Using r2SCAN in VASP 6.6.1, we look for the biaxial strain in the (0001) plane that gives Na3BrCl2 (P-6m2) a volume per atom of 22.6 Å³, within 0.1 Å³. For this question the available settings are -3, -1.5, 0, +1.5 and +3 %, and the answer must be drawn from among them.

The first run, at 0 %, gives 23.4 Å³. It helps here to recall that stretching a crystal usually gives it more volume. The value obtained so far is too high, so the next run uses -3 %, on the side this indicates, and yields 22.4 Å³. With the target between the values at -3 % and 0 %, the next step is -1.5 %, lying between these two. It yields 23.0 Å³. No available setting reaches 22.6 Å³ within the tolerance. The target lies between the results for the neighbouring settings -3 % and -1.5 %, but neither result is close enough. The closer of the two is -3 %, with 22.4 Å³. A straight line between the two results reaches the target at about -2.5 %.